## Searching crystals of space group P6/mmm for a given volume per atom

The question addressed here is which of 15 crystals of space group P6/mmm reaches a volume per atom of 14.35 Å³, allowing a deviation of 0.60 Å³. Candidates were calculated singly with PET-MAD-S 1.6 in UPET 0.3.1.

The known mean atomic masses of the candidates are as follows.

```json
[
  {"candidate": "LaPt5", "mean atomic mass (u)": 185.72},
  {"candidate": "In", "mean atomic mass (u)": 114.82},
  {"candidate": "Li2Pt", "mean atomic mass (u)": 69.65},
  {"candidate": "CaW6O18", "mean atomic mass (u)": 57.24},
  {"candidate": "Ta4Al3", "mean atomic mass (u)": 114.96},
  {"candidate": "BaGa2", "mean atomic mass (u)": 92.26},
  {"candidate": "YPb2", "mean atomic mass (u)": 167.77},
  {"candidate": "Ta4Cu3", "mean atomic mass (u)": 130.63},
  {"candidate": "YGe2", "mean atomic mass (u)": 78.06},
  {"candidate": "LaHg2", "mean atomic mass (u)": 180.03},
  {"candidate": "NaAu2", "mean atomic mass (u)": 138.98},
  {"candidate": "LaYRu6Si4", "mean atomic mass (u)": 78.88},
  {"candidate": "Nb4Al3", "mean atomic mass (u)": 64.65},
  {"candidate": "NbP2", "mean atomic mass (u)": 51.62},
  {"candidate": "TlSb2", "mean atomic mass (u)": 149.30}
]
```

Within crystals of space group P6/mmm, the mean atomic mass and the volume per atom have mostly risen together in earlier results, those with a higher mean atomic mass having a larger volume per atom. The next candidate is chosen accordingly.

1. For Ta4Al3, the first candidate, the calculated volume per atom is 16.45 Å³.
2. As the result exceeds the target, the search moves to a lower mean atomic mass. The next candidate, BaGa2 (92.26 u), yields 28.68 Å³.
3. The result for BaGa2 does not follow the expected trend and moves away from the target. The mean atomic mass is therefore only a partial guide, and further candidates are considered. To lower the result, a candidate with a lower mean atomic mass is needed. NbP2, at 51.62 u, gives 14.75 Å³.

The result falls within the tolerance, so this crystal is the one that was looked for, and the search ends after three runs.